**Tuning the density of Sr2CuWO6 (I4/m) by biaxial strain in the (100) plane**

At what biaxial strain in the (100) plane does the density of Sr2CuWO6 (I4/m) reach 6.96 g/cm³, within 0.01 g/cm³? To be settled by r2SCAN calculations in VASP. Calculations are limited to the settings -1.5, -0.75, 0, +0.75 and +1.5 %.

At 0 % the result is 6.89 g/cm³. −0.75 % next, because the value is too low and stretching a crystal usually lowers its density. Result: 6.96 g/cm³. This is close enough to 6.96 g/cm³, so the search ends here, after two runs.